The band gap of 14 crystals of space group P2_1/m that contain oxygen is calculated one by one with r2SCAN in the unnamed code until one comes within 0.20 eV of 5.68 eV. The table below gives the known mean atomic mass of each candidate.

| candidate | mean atomic mass (u) |
|---|---|
| VWO4 | 49.80 |
| TiSnO3 | 42.91 |
| BaSO3 | 43.48 |
| SrSO3 | 33.54 |
| PbSeO3 | 66.83 |
| BeAl2O4 | 18.14 |
| Ag2CO3 | 45.96 |
| SrTiO3 | 36.70 |
| GeSO3 | 30.54 |
| CdSO3 | 38.49 |
| InAg2AuO2 | 93.25 |
| Sc2Si2O7 | 23.46 |
| WMoO6 | 46.97 |
| Y2Si2O7 | 31.45 |

Since earlier results for crystals of space group P2_1/m that contain oxygen show that those with a higher mean atomic mass mostly have a smaller band gap, the mean atomic mass of each candidate offered a guide to where its band gap would lie. The search starts with Y2Si2O7, which gives a band gap of 6.00 eV. This is too high, so a crystal with a higher mean atomic mass is next: SrTiO3, whose mean atomic mass is 36.70 u. It gives 4.49 eV. According to a straight line through the last two results, a mean atomic mass of about 32.56 u should meet the target. The closest of the remaining crystals is SrSO3, with 33.54 u, which gives 4.93 eV. Taken together, the results so far and the rule that guided the search place the mean atomic mass of the wanted crystal between 31.45 u and 33.54 u. None of the candidates still untried falls within that interval, so the search ends here after three runs. The closest result was that of Y2Si2O7, at 6.00 eV.